# Finding the pressure that gives NiPdSiGe (Pmm2) the wanted density

At which pressure does the density of NiPdSiGe (Pmm2) come to 8.00 g/cm³, within 0.02 g/cm³? Calculations with optB86b-vdW in VASP answer this. Runs can only be set up at the following settings: 0, 1.5, 3 and 4.5 GPa.

We start at 0 GPa and obtain 7.94 g/cm³.

So far the result is too low, and it is known that pressure raises the density. The search therefore continues with 3 GPa and obtains 8.11 g/cm³.

Taking a straight line through the last two points, the target falls at about 1.1 GPa. Running at the nearest setting, 1.5 GPa, gives 8.03 g/cm³.

No setting meets the tolerance. The target of 8.00 g/cm³ lies between the results for 0 GPa and 1.5 GPa, two neighbouring settings, but neither is close enough. The closer one is 1.5 GPa, with 8.03 g/cm³. A straight line between the two results reaches 8.00 g/cm³ at about 1.0 GPa.